### Finding the shear strain between [11-20] and [1-100] that gives B2PN (P3m1) the wanted shear modulus

For B2PN (P3m1) I looked for the shear strain between [11-20] and [1-100] that gives a shear modulus of 175.41 GPa, accepting a deviation of up to 0.90 GPa. The calculations were done with PBEsol in Quantum ESPRESSO. I can run the calculation at 0, +1.8, +3.6 and +5.4 % and at no other setting.

Starting point: +3.6 %, with a result of 186.25 GPa. Too high. A single run gives no direction, so I added a run at +1.8 % and got 190.71 GPa. The change went the wrong way, so the next setting is +5.4 %, on the opposite side. It yields 175.10 GPa. This is close enough to the target of 175.41 GPa, and the search ends after three runs. For exactly 175.41 GPa, interpolation between the runs gives roughly +5.35 %.